### Search for the pressure at which NaLuTi2O6 (Amm2) reaches a set volume per atom

I want to find the pressure at which NaLuTi2O6 (Amm2) has a volume per atom of 11.397 Å³, within 0.030 Å³. For this, I run PBE calculations in VASP 6.6.1. I can run the calculations only at the following settings: 0, 2.5, 5 and 7.5 GPa.

I begin with a run at 2.5 GPa and obtain 11.588 Å³. The result so far is too high. Since pressure lowers the volume per atom, I move to 7.5 GPa, which gives 11.197 Å³. A straight line through the last two runs reaches the target at about 4.9 GPa. The nearest available setting is 5 GPa, which gives 11.379 Å³. This is close enough to 11.397 Å³, so no further run is needed.